The goal is a mean nearest-neighbour distance of 1.60 Å, within 0.02 Å, for BN (zinc blende). The setting to adjust is the share of B replaced by Al, and each run uses PET-OMat-S in UPET. For this exercise, the available settings are limited to 0, 25, 50, 75 and 100 %.

At 100 %, the first run gives 1.91 Å. Since the starting setting was an extreme one and its result came out too high, the search can only move in one direction. Trying 50 % gives 1.70 Å. The last two runs, joined by a straight line, point to about 26 %. At 25 %, the nearest setting available, the result is 1.65 Å. From a linear estimate based on the last two runs, the target lies near 0 %. The closest setting we can use is 0 %, giving 1.57 Å. Between the neighbouring settings 0 % and 25 %, the results bracket 1.60 Å, yet both miss the tolerance. Of the two, 0 % comes closest with 1.57 Å. Interpolating linearly, the target would be reached near 9 %.